At which pressure does the mean nearest-neighbour distance of Nb3P (I-42m) reach 2.5276 Å, to within 0.0030 Å? Calculations with PBEsol in the unnamed code answer this. Calculations are limited to 0, 5, 10 and 20 GPa.

The first run, at 0 GPa, gives 2.5583 Å. So far the result is too high. It is known that pressure usually brings the atoms closer together. The search therefore moves to 10 GPa, which gives 2.5262 Å. This lies close enough to the target of 2.5276 Å, and the search stops after two runs.